The task here is to find the strain along [001] under uniaxial stress at which ScAlN2 (Cm) has a volume per atom of 12.267 Å³, allowing 0.010 Å³ either way. The calculations use PBE in VASP. I can only run the calculation at the following settings: -3, -1.5, 0, +1.5 and +3 %.

I begin at 0 %, which gives 12.334 Å³. My result is too high at this point. Since stretching a crystal usually gives it more volume, the next setting should be −3 %. It gives 12.194 Å³. If I draw a straight line through the last two results, it meets the target near −1.4 %. I run the closest available setting, −1.5 %, and obtain 12.264 Å³. With this I have reached 12.267 Å³ within the tolerance, after three runs in all.